We sought which of 8 crystals that contain sodium has an effective electron mass of 0.24 mₑ, within 0.02 mₑ, calculating the effective electron mass one candidate at a time with PBEsol in Quantum ESPRESSO 7.5.

For each candidate, the table below gives the minimum direct gap obtained in earlier calculations.

```
candidate,minimum direct gap (eV)
RbNaS (P4/nmm),2.4
K3NaCr2O8 (P-3m1),3.0
BaNa4S2Cl2 (P4/mmm),2.4
Rb5NaSe3 (P-62m),1.1
Na3Li2F5 (R-3m),6.8
NaScO2 (I4_1/amd),3.5
NaBCl4 (Cmcm),5.8
NaHO (P2_1/m),3.0
```

The choice among the candidates is guided by earlier results for crystals that contain sodium, in which a larger minimum direct gap mostly came with a larger effective electron mass.

A first calculation for RbNaS gives 0.27 mₑ. The value lies above the target, and the next candidate, Rb5NaSe3, has a smaller minimum direct gap of 1.1 eV. It yields 0.25 mₑ. Since this lies within the tolerance, this crystal is the one that was looked for, and two runs were needed in all.